Task: find the share of P replaced by As at which the Debye temperature of Al2B3P5 (Cm) reaches 555.69 K, within 7.00 K. Calculations with PET-MAD-S 1.6+D3(BJ) in UPET 0.3.1. Runs are available only at 40, 60, 80 and 100 %.

Initial setting 100 %, result 515.52 K.

Result of the first run is below the target. That run already sat at the limit of the range, so the search can only move one way. 80 % gives 542.48 K.

Right direction, not far enough. Next at 60 %: 576.32 K.

No setting meets the tolerance. 60 % and 80 % are neighbouring settings and the target of 555.69 K lies between their results, but neither is close enough. Closest: 80 %, at 542.48 K. Linear interpolation between the two reaches the target at about 72 %.